## Finding the biaxial strain in the (100) plane that gives Ba2LaNbO6 (C2/m) a wanted volume per atom

The task: find the biaxial strain in the (100) plane at which Ba2LaNbO6 (C2/m) has a volume per atom of 16.74 Å³, to within 0.03 Å³. Each run is a PBE calculation in VASP. The choice is limited to -1, 0, +1 and +2 %, the only settings at which runs can be made.

At 0 %, the first result is 16.52 Å³. The current value is too low. Since stretching a crystal usually gives it more volume, we choose +1 %, and the result is 16.74 Å³. That meets the target: +1 % gives 16.74 Å³, after two runs.